We want the biaxial strain in the (0001) plane at which SiGe2Sn (P3m1) has a strain normal to the plane of 0.3 %, to within 0.1 %, and we find it with PBEsol calculations in VASP. Results can be obtained for -1.5, -0.75, +0.75 and +1.5 % and nothing in between.

At +0.75 %, the first calculation comes out at -0.2 %. Physics gives a clear hint here, since a crystal that is stretched in a plane usually gets thinner across it. As the value so far is too low, the next step is -0.75 %, which yields 0.3 %. This is close enough to the target of 0.3 %, and the search stops.